The task is to determine the biaxial strain in the (100) plane that brings the band gap of Ca4HfN4 (P-1) to 1.500 eV, allowing a deviation of 0.007 eV. Each run is an r2SCAN calculation in Quantum ESPRESSO 7.5. Consider only -2, -1, 0, +1 and +2 %, since runs at any other setting are not possible here.

The run at 0 % returns 1.573 eV.

Too high. To learn which way to move, a second run follows at +1 %, giving 1.537 eV.

From the last two runs, a linear estimate gives +2.0 %. The run at the nearest setting, +2 %, yields 1.502 eV.

Since this agrees with the target 1.500 eV within the tolerance, the search stops here.